Screening of crystals that contain zinc for a prescribed band gap

Among 12 crystals that contain zinc, one with a band gap of 0.57 eV within 0.10 eV is searched for. Each candidate is calculated in turn with PBE using CP2K 2026.2. Relaxation of the crystal structures had been carried out with PBEsol in advance. The mean atomic mass, already known for each candidate, is listed below.

| candidate | mean atomic mass (u) |
|---|---|
| Zn2AlIn3O8 (R-3m) | 45.01 |
| Zn8Cd2TeSeS8 (Pm) | 60.55 |
| Zn4HgTe2Se3 (R3m) | 95.42 |
| Y2ZnPdSn4 (P4/mmm) | 103.06 |
| Sr2ZnTeO6 (I4/m) | 46.42 |
| Zn5Se2S3 (R3m) | 58.10 |
| Ti2ZnAg (P4/mmm) | 67.25 |
| ZnCdHgS3 (P3m1) | 79.09 |
| Zn5SnS6 (P3m1) | 53.16 |
| Mg2Zn5O7 (Cm) | 34.82 |
| V2ZnO6 (C2) | 29.25 |
| ZnSiO3 (R-3) | 28.29 |

In choosing among the candidates, use is made of the observation that, for crystals that contain zinc, a higher mean atomic mass mostly goes with a smaller band gap.

For Mg2Zn5O7, the first candidate, the band gap comes out as 1.29 eV. Since the value is too high, Sr2ZnTeO6 is calculated next for its higher mean atomic mass of 46.42 u. The result is 1.63 eV. Sr2ZnTeO6 does not follow the rule of thumb, as its result moved away from the target. The mean atomic mass thus does not account for everything, and the search is continued. Since the value is too high, Ti2ZnAg is calculated next for its higher mean atomic mass of 67.25 u. The result is 0.00 eV. A linear estimate from the last two results places the target near a mean atomic mass of 59.97 u. The closest remaining candidate, Zn8Cd2TeSeS8 at 60.55 u, yields 0.63 eV. This crystal is therefore the one that was sought, and the search ends.